# Finding the share of Se replaced by S at which InCuSe2 (I-42d) has the required formation energy

For InCuSe2 (I-42d), the share of Se replaced by S that gives a formation energy of -0.581 eV/atom, within 0.005 eV/atom, is sought here with r2SCAN in the unnamed plane-wave code. Calculations can be carried out only at the following settings: 0, 25, 50, 75 and 100 %.

At 50 %, the first run gives -0.607 eV/atom. To find the direction, a second run is made at 100 %, because the first value is too low. The result is -0.659 eV/atom. Drawing a straight line through the last two results points to about 25 %. At 25 %, the nearest setting available, the result is -0.582 eV/atom. This meets the target of -0.581 eV/atom within the tolerance, and no further runs are needed after three runs.